Searching crystals that contain bismuth for a chosen elastic constant C33

The target is an elastic constant C33 of 165.4 GPa, with a tolerance of 6.0 GPa. There are 9 crystals that contain bismuth to choose from. We calculate them one at a time, with MACE-MPA-0+D3(BJ) in MACE. The next table shows one known value per candidate. It is the mean nearest-neighbour distance, taken from earlier calculations.

| candidate | mean nearest-neighbour distance (Å) |
|---|---|
| BiSbI3Cl3 (P3) | 2.76 |
| Bi2IBrO2 (P4mm) | 2.65 |
| MnBi2Te2Se2 (R-3m) | 2.85 |
| Bi2S3 (R-3m) | 2.78 |
| La2TiBiO6 (R3) | 2.11 |
| LaAl2BiO6 (P-3m1) | 1.97 |
| BiAsTe2S (R3m) | 2.88 |
| CuSiBiS (R3m) | 2.31 |
| GaBiO3 (R32) | 2.09 |

We can use earlier results for crystals that contain bismuth. In these, a larger mean nearest-neighbour distance usually comes with a lower elastic constant C33. So the mean nearest-neighbour distance helps us choose. The search starts at Bi2S3. There the elastic constant C33 is 27.3 GPa. This falls short of the target. Next we look for a smaller mean nearest-neighbour distance. We take CuSiBiS, whose mean nearest-neighbour distance is 2.31 Å. It yields 121.3 GPa. A straight line through the last two results puts the target at a mean nearest-neighbour distance of about 2.09 Å. Of the remaining candidates, GaBiO3 comes nearest (2.09 Å), and it gives 164.9 GPa. So this crystal matches the target of 165.4 GPa. We can stop the search now.